A search among crystals that contain gallium for a wanted minimum direct gap

Among 13 crystals that contain gallium, which one has a minimum direct gap of 1.956 eV, within 0.090 eV? To answer this, we calculate the minimum direct gap with r2SCAN in VASP, one candidate after another.

For each candidate, the volume per atom has already been calculated. We collect these values here.

\begin{tabular}{lr}
\hline
candidate & volume per atom (Å³) \\
\hline
GaSe (I4/mcm) & 23.780 \\
Sc3Ga5N8 (P3m1) & 12.592 \\
KGaF4 (I-4m2) & 15.600 \\
AlGaIn4N6 (P3) & 13.920 \\
YSc2GaN4 (R-3m) & 11.723 \\
AlGa2SbP2 (P3m1) & 23.023 \\
Ga3In3As5P (Pmm2) & 25.064 \\
Ga7SbAs7P (Cm) & 23.209 \\
GaIn2N3 (P-3m1) & 11.580 \\
Ga3InAs4 (I-42m) & 24.109 \\
AlGa2As3 (Cm) & 22.796 \\
Al4GaAs5 (Cm) & 22.841 \\
GaInAg2S4 (I-4) & 23.010 \\
\hline
\end{tabular}

Earlier results for crystals that contain gallium show a pattern. Those with a larger volume per atom mostly have a smaller minimum direct gap. This guides the choice of candidates.

The search starts with KGaF4, which gives 6.136 eV.

The result lies above the target. We therefore turn to a crystal with a larger volume per atom: Ga3In3As5P, at 25.064 Å³. Its value is 0.443 eV.

Drawing a straight line through the last two points, we expect the target at a volume per atom of roughly 22.549 Å³. We take AlGa2As3 (22.796 Å³), the nearest remaining. The result is 1.244 eV.

The search ends here without a match. The results so far, together with the rule that guided the search, place the wanted crystal at a volume per atom between 15.600 Å³ and 22.796 Å³. None of the untried candidates lies in that range. The closest result was that of AlGa2As3, at 1.244 eV.